The question is at which pressure the volume per atom of In4As3P (R3m) reaches 27.700 Å³, within 0.090 Å³. It is answered by PBE+D3 calculations in CP2K. No settings other than 0, 1, 2 and 4 GPa are accessible for the runs.

The first run is made at 0 GPa, and 28.388 Å³ is obtained.

Because pressure lowers the volume per atom, a value that is too high indicates on which side the next setting should lie. The setting 1 GPa was taken and yielded 27.893 Å³.

The search is continued in the same direction, to 4 GPa. This gives 26.633 Å³.

The results at 1 GPa and 4 GPa lie on either side of the target. A run at 2 GPa, in between, gives 27.438 Å³.

The search ends without a setting inside the tolerance. Of the two neighbouring settings 1 GPa and 2 GPa, whose results enclose the target of 27.700 Å³, the closer one is 1 GPa, at 27.893 Å³. Linear interpolation between them places 27.700 Å³ at about 1.4 GPa.